Goal: a surface energy of 0.542 J/m², within 0.020 J/m², among 10 films that contain indium. One candidate per run, calculated with PBEsol in GPAW.

Each candidate's mean nearest-neighbour distance, as obtained in earlier calculations, is given here.

```json
[
  {"candidate": "AlInBiP(11-20)", "crystal structure": "R3m", "film": "6.5 Å", "mean nearest-neighbour distance (Å)": 2.49},
  {"candidate": "Ga4InAs5(100)", "crystal structure": "I-4", "film": "4.6 Å", "mean nearest-neighbour distance (Å)": 2.54},
  {"candidate": "InAgS2(110)", "crystal structure": "I-42d", "film": "8.2 Å", "mean nearest-neighbour distance (Å)": 2.43},
  {"candidate": "ScInO3(0001)", "crystal structure": "R-3", "film": "14.3 Å", "mean nearest-neighbour distance (Å)": 2.06},
  {"candidate": "AlInBAs3(100)", "crystal structure": "Imm2", "film": "3.8 Å", "mean nearest-neighbour distance (Å)": 2.26},
  {"candidate": "Al2InAsP2(11-20)", "crystal structure": "P3m1", "film": "8.0 Å", "mean nearest-neighbour distance (Å)": 2.39},
  {"candidate": "Al3InAs4(100)", "crystal structure": "I4/mmm", "film": "13.4 Å", "mean nearest-neighbour distance (Å)": 2.59},
  {"candidate": "GaIn2Sb3(010)", "crystal structure": "Imm2", "film": "13.5 Å", "mean nearest-neighbour distance (Å)": 2.71},
  {"candidate": "InI(001)", "crystal structure": "Cmcm", "film": "7.0 Å", "mean nearest-neighbour distance (Å)": 3.21},
  {"candidate": "Ga4In(100)", "crystal structure": "P4/nbm", "film": "5.7 Å", "mean nearest-neighbour distance (Å)": 2.67}
]
```

Among films that contain indium, earlier results show that a larger mean nearest-neighbour distance mostly goes with a lower surface energy. This guides the choice of candidates.

First, InAgS2(110) is calculated. Its surface energy is 0.417 J/m².

This is too low, so the next candidate has a smaller mean nearest-neighbour distance: AlInBAs3(100), with 2.26 Å. It gives 0.555 J/m².

This crystal is the match, found after two runs.